The question addressed by these LDA calculations in CP2K is at which biaxial strain in the (100) plane the density of TiAl (P4/mmm) equals 4.200 g/cm³, within a tolerance of 0.010 g/cm³. Only the settings -2.4, -1.2, 0, +1.2 and +2.4 % were available for the runs.

A first calculation at 0 % returns 4.087 g/cm³. At this point the result is too low. It is known that stretching a crystal usually lowers its density. This points the search toward -1.2 %, where the value is 4.142 g/cm³. From the last two runs, a linear estimate puts the target at about -2.5 %. The closest setting available is -2.4 %, and there the result is 4.194 g/cm³. The value is close enough to the target, and the search ends after three runs.